Target: a degree of spin polarisation near the Fermi level of 35.73 % ± 2.00 %. Candidates: 10 crystals that contain copper. Method: SCAN, VASP, one candidate per run. The structures used here come from an earlier relaxation carried out with PBEsol.

For each candidate the mean atomic mass is known in advance. The table gives these values.

```
candidate  structure  mean atomic mass (u)
NiCuSn2O6         R3                  45.6
Co2CuRu         Imm2                  70.6
LaNi4Cu        P-6m2                  72.9
CoCu2Pt         P4mm                  95.3
CoNiCu2         P4mm                  61.2
In2CoCu        P-6m2                  88.0
GaInCuO4         R3m                  44.6
AlCoCu2         P4mm                  53.3
Co3Cu2Pt        Cmmm                  83.2
FeCu         WC type                  59.7
```

The choice is guided by earlier results for crystals that contain copper: in most of them, a higher mean atomic mass is accompanied by a lower degree of spin polarisation near the Fermi level. The first candidate is FeCu, and its degree of spin polarisation near the Fermi level comes out at 51.26 %. This is too high, so a crystal with a higher mean atomic mass is taken next: Co2CuRu, with 70.6 u. It gives 49.65 %. Too high. Moving to a higher mean atomic mass, the search takes Co3Cu2Pt, whose mean atomic mass is 83.2 u, and obtains 53.54 %. The result for Co3Cu2Pt moved away from the target, contrary to the working rule, so the mean atomic mass is not all that counts. The search continues. Since the value lies above the target, CoCu2Pt is chosen for its higher mean atomic mass of 95.3 u. Its result is 36.61 %. That identifies the crystal in question, and the search stops here.